Runs in VASP with PBEsol are used to find the pressure at which the mean nearest-neighbour distance of Si3C (P3m1) comes to 1.9936 Å, to within 0.0010 Å. Runs are possible only at 0, 1.5, 3, 4.5 and 6 GPa.

First run at 6 GPa: the result is 1.9895 Å. 3 GPa is tried next because the value so far is too low and pressure usually brings the atoms closer together. The result is 2.0032 Å. On a linear estimate the target lies at about 5.1 GPa. The nearest setting that can be used is 4.5 GPa. It gives 1.9968 Å. The results for 4.5 GPa and 6 GPa lie on either side of 1.9936 Å. These are adjacent settings, so there is nothing left to try, and neither is within the tolerance. Of the two, 4.5 GPa comes closer with 1.9968 Å. Interpolating linearly gives about 5.2 GPa for the target.